At which strain along [100] under uniaxial stress does the density of Ta2Nb2AsP3 (C2) come to 9.103 g/cm³? We accept results within 0.010 g/cm³. The calculations use r2SCAN in VASP 6.6.1. Only the following settings are possible for the runs: -2, -1, 0, +1 and +2 %.

We start at 0 %. The result is 9.147 g/cm³.

The result was too high, so the setting had to change. From physics, stretching a crystal usually lowers its density. This points to +2 %, which gave 9.048 g/cm³.

From the last two runs, a straight line puts the target near +0.9 %. We use +1 %, which is nearest. This gives 9.098 g/cm³.

This is within the tolerance of the target, so the search ends.

Here are all the runs, from first to last.

```
strain (%),density (g/cm³)
0,9.147
2,9.048
1,9.098
```